## Searching crystals that contain tantalum for a chosen formation energy

Here are 12 crystals that contain tantalum. We want one whose formation energy comes to -2.1946 eV/atom, within 0.1000 eV/atom. Candidates are calculated one after another with PBE in CP2K 2026.2. Previous work has computed the mean nearest-neighbour distance for each candidate. The table collects these values.

```
candidate	mean nearest-neighbour distance (Å)
TaWSe8 (P422)	2.65
TaVCN (R3m)	2.11
MgTa2O6 (P4_2/mnm)	1.99
LaTaGe2O8 (I-4m2)	1.86
TaAl6W (P4/mmm)	2.77
Ta2CuAgO6 (R32)	2.04
TaNbMo2C2 (P3m1)	2.15
TaW2SiGe5 (Cm)	2.70
Lu2TaNbO8 (I-4m2)	1.91
KLiTa2O6 (R3)	2.02
TiTaW2 (P4mm)	2.76
TaWS8 (P422)	2.33
```

For crystals that contain tantalum, the mean nearest-neighbour distance and the formation energy tend to rise together. Earlier results show that a larger mean nearest-neighbour distance mostly means a higher formation energy. The search follows that hint.

The first calculation is for TaWS8. It yields -0.4026 eV/atom. That is too high, so the next candidate should have a smaller mean nearest-neighbour distance. The choice is LaTaGe2O8, whose mean nearest-neighbour distance is 1.86 Å. It gives -2.2035 eV/atom. That result is close enough to the target of -2.1946 eV/atom. The search ends with this crystal.